**The mean nearest-neighbour distance of Ba4P2ClF (C2/m) as a function of biaxial strain in the (010) plane**

Using PET-MAD-S 1.6 in UPET, we search for the biaxial strain in the (010) plane that gives Ba4P2ClF (C2/m) a mean nearest-neighbour distance of 3.1646 Å, within 0.0006 Å. Calculations were possible only at -0.5, 0, +0.5 and +1 %.

Starting with 0 %, we get 3.1703 Å.

The value so far is too high. Since stretching a crystal usually moves its atoms apart, the next setting should lie on the side that corrects this, so we try -0.5 %, which gives 3.1645 Å. That is close enough to the target of 3.1646 Å, and the search stops after two runs.